## Biaxial strain in the (0001) plane needed for a given band gap of GaSe (P6_3mc)

This search looks for the biaxial strain in the (0001) plane at which GaSe (P6_3mc) has a band gap of 1.23 eV, within 0.05 eV. Each run uses PBE+D4 in CP2K. The input structures had been relaxed with PBE+D3(BJ). Runs are available only at -2.4, -1.2, 0, +1.2 and +2.4 %.

The first setting is 0 %. It gives 0.78 eV. The value falls short of the target. With only one run the direction is unclear. At +2.4 %, the second run gives 0.25 eV. From a straight line through the last two runs, the target lies at about -2.0 %. At -2.4 %, the nearest setting, the result is 1.24 eV. This is within the tolerance of the target, so the search stops.

Each run described above appears in the table below. The order is the order of computation.

```
strain (%)  band gap (eV)
0                    0.78
2.4                  0.25
-2.4                 1.24
```